**Surface energy among films that contain antimony**

To find which of 11 films that contain antimony came to a surface energy of 0.28 J/m², within 0.03 J/m², candidates were calculated singly in MACE 0.3.16 with MACE-MPA-0. The following table lists the mean nearest-neighbour distance of every candidate, as obtained in earlier calculations.

```
candidate        crystal structure    film  mean nearest-neighbour distance (Å)
GaIn2Sb2P(010)                Imm2   6.7 Å                               2.6240
Al2GaSb2As(100)               Imm2   4.2 Å                               2.5158
ZrCoSb(110)           half-Heusler   6.5 Å                               2.5704
MnNiSb(110)           half-Heusler   6.3 Å                               2.5177
InAu3Sb2(110)               I4/mmm   5.6 Å                               2.7790
BSbO4(100)                     I-4  12.0 Å                               1.5309
In3Sb2As(10-10)              P-3m1   7.1 Å                               2.8458
Al2SbP(11-20)                  R3m   8.3 Å                               2.4217
GaIn4Sb5(11-20)                R3m   4.6 Å                               2.7733
Ga2SbAs(11-20)                 R3m   8.3 Å                               2.5200
Li3SbO4(100)                I4/mmm  10.4 Å                               1.9999
```

The choice of candidates followed earlier results for films that contain antimony, in which a larger mean nearest-neighbour distance mostly came with a lower surface energy.

1. GaIn4Sb5(11-20) was calculated first. Its surface energy was 0.33 J/m².
2. Too high. The search moved to a larger mean nearest-neighbour distance and chose In3Sb2As(10-10), at 2.8458 Å, which gave 0.29 J/m².

With this result the crystal sought was found, and no further candidates were calculated.